### Screening crystals that contain nickel for a target density

The search covers 16 crystals that contain nickel for a density of 4.130 g/cm³ ± 0.400 g/cm³. Each candidate is calculated separately with PET-OMat-S in UPET. Known mean atomic mass for all candidates is listed below.

| candidate | structure | mean atomic mass (u) |
|---|---|---|
| Li4NiPdAs4 | C2/m | 49.3 |
| CoNi3Pt4Si8 | Pm | 77.5 |
| Al4CoNi2Ru | R-3m | 48.2 |
| MnFe2Ni3 | C2/m | 57.1 |
| Nb4Ni3P8 | P-4m2 | 53.0 |
| Cs2NiF6 | Fm-3m | 48.7 |
| In2Ni3Sb2 | C2/m | 92.7 |
| FeCo3Ni3Pd | P-4m2 | 64.4 |
| Al2CoNi2Ge | P4mm | 50.5 |
| NiPt3Si4 | Pm | 94.5 |
| In4Ni3Sn | P4mm | 94.3 |
| Ni2Pt2SiGe3 | Pm | 94.2 |
| Ni3Pd2IrSi3 | Amm2 | 73.9 |
| Ti4NiRu5 | P4/mmm | 75.6 |
| Fe2CoNi2Pt3 | Fmm2 | 109.2 |
| FeCoNi4Pt3 | Cm | 103.9 |

For crystals that contain nickel, earlier results link a higher mean atomic mass to a higher density in most cases. This trend guides which candidate comes next.

The first candidate is FeCoNi4Pt3, with a density of 13.647 g/cm³. The value is too high. Cs2NiF6, whose mean atomic mass is lower at 48.7 u, gives 3.925 g/cm³. The target is met by Cs2NiF6: 3.925 g/cm³.